The aim of this series of runs is to find the biaxial strain in the (010) plane at which the mean nearest-neighbour distance of NbRuO4 (Cmmm) reaches 2.020 Å, within 0.003 Å. Each run is a PBEsol calculation in VASP. Runs can be carried out at -3, -1.5, 0, +1.5 and +3 % and at no other settings.

The initial run is made at 0 % and gives 1.997 Å. The value so far was too low, and since stretching a crystal usually moves its atoms apart, the search moved to +3 %, which gave 2.021 Å.

With this the search was complete, since the result is within the tolerance. The interpolated setting for exactly 2.020 Å lies at about +2.88 %.